Using PBEsol in VASP, we look for the strain along [11-20] under uniaxial stress that brings the volume per atom of Mg5Zn2O7 (R-3m) to 9.455 Å³, allowing a tolerance of 0.006 Å³. No settings other than -2.25, -1.5, -0.75 and 0 % were considered in the runs.

At −2.25 %, the initial run returns 9.338 Å³.

The current value is too low, and the physics offers a clear guide here: stretching a crystal usually gives it more volume. Following this, the search turns to −0.75 %, where the value is 9.414 Å³.

A linear estimate from the last two results places the target near +0.06 %. We therefore run at 0 %, the closest available setting, and obtain 9.452 Å³.

That result is close enough to the target, so no further runs are needed. In total the search took three runs.